**Matching a desired volume per atom across crystals of space group Pm that contain tin**

The question here is which of 12 crystals of space group Pm that contain tin has a volume per atom of 18.161 Å³, within 0.600 Å³, with the volume per atom calculated for one candidate at a time at the PBEsol level in VASP. For all candidates the mean atomic mass is available in advance, as the following table shows.

```
candidate	mean atomic mass (u)
MgSnSe2	75.24
Ti2SnPb3O9	65.34
Zn3Ag3Sn2	94.65
Ge2SnPb	117.79
Si3Ge2SnN8	32.88
In4Au4Sn3Sb	143.75
Si5Ge4Sn3C4	52.19
Cu3Ag2AuSn2	105.10
GeSnSe2	87.32
SiGe5Sn2	78.58
Cd2GeSnAsP3	73.00
SiGe3Sn2N8	42.53
```

For crystals of space group Pm that contain tin, earlier results show that the mean atomic mass and the volume per atom mostly rise together, with a higher mean atomic mass usually coinciding with a larger volume per atom, and the search made use of this. The first candidate is Ti2SnPb3O9, whose volume per atom comes out as 12.904 Å³. Because the last value is too low, Zn3Ag3Sn2 is chosen next for its higher mean atomic mass of 94.65 u, yielding 18.363 Å³. As this result meets the target within the tolerance, this crystal is the one being looked for, and the search was complete after two runs.